Screening of crystals that contain scandium for a target effective electron mass

The search concerned 10 crystals that contain scandium. An effective electron mass of 0.370 mₑ, with a tolerance of 0.010 mₑ, was to be found, and the candidates were calculated one at a time at the PBEsol level with VASP. The table below gives the band gap of each candidate, as obtained in earlier calculations.

\begin{tabular}{lr}
\hline
candidate & band gap (eV) \\
\hline
Ba3Sc2O5F2 (I4/mmm) & 4.0 \\
LuY2ScO6 (I-42m) & 1.7 \\
ScNbO4 (P2\_1/c) & 2.2 \\
NaSc2AgO4 (C2/m) & 2.3 \\
YSc3In2N6 (Amm2) & 0.8 \\
K2ScAuCl6 (Fm-3m) & 1.9 \\
ScInCd3O6 (R3m) & 0.5 \\
YScGa2N4 (I-4) & 2.5 \\
ScPb2BiO6 (Fm-3m) & 1.9 \\
ScAlN2 (Pca2\_1) & 1.3 \\
\hline
\end{tabular}

Earlier results for crystals that contain scandium show that those with a larger band gap mostly have a larger effective electron mass. This is used to guide the choice of candidates. The calculations began with YScGa2N4, whose effective electron mass came out as 0.542 mₑ. Since the last result was too high, a candidate with a smaller band gap was taken. For LuY2ScO6 (1.7 eV), 0.391 mₑ was obtained. The value exceeds the target. Accordingly, ScAlN2, whose band gap is smaller at 1.3 eV, was calculated next and yielded 0.824 mₑ. For ScAlN2, the deviation from the target increased, in contradiction to the rule of thumb. Factors other than the band gap must contribute, and further candidates were considered. A result above the target was obtained, so ScInCd3O6 was selected, having a smaller band gap of 0.5 eV. The calculation gave 0.153 mₑ. A linear estimate from the last two results indicated a band gap of about 0.8 eV. The nearest remaining candidate, YSc3In2N6 (0.8 eV), yielded 0.373 mₑ. This crystal meets the tolerance and is recorded as the result of the search, which required five runs.